Adjusting share of Si replaced by Ge to reach a target formation energy in VW2Si6 (C2/m)

Calculations at the r2SCAN level in the unnamed plane-wave code are used here to find at which share of Si replaced by Ge the formation energy of VW2Si6 (C2/m) equals 0.057 eV/atom, within 0.020 eV/atom. At present, the calculations can be carried out at 0, 33.3, 50, 83.3 and 100 % only.

The first run, at 50 %, gives -0.122 eV/atom. Next comes 0 %, because the value is too low and one run alone does not tell which way to go. This gives -0.349 eV/atom. The linear estimate through the last two points is about 89 %. At 83.3 %, the nearest setting available, the result is -0.008 eV/atom. From the last two runs, a straight line puts the target at about 99 %. Closest to that is 100 %, with a result of 0.044 eV/atom. The search is complete after four runs, since the value meets the tolerance.

For reference, all runs carried out so far are collected here in the order they were made.

| share replaced (%) | formation energy (eV/atom) |
|---|---|
| 50 | -0.122 |
| 0 | -0.349 |
| 83.3 | -0.008 |
| 100 | 0.044 |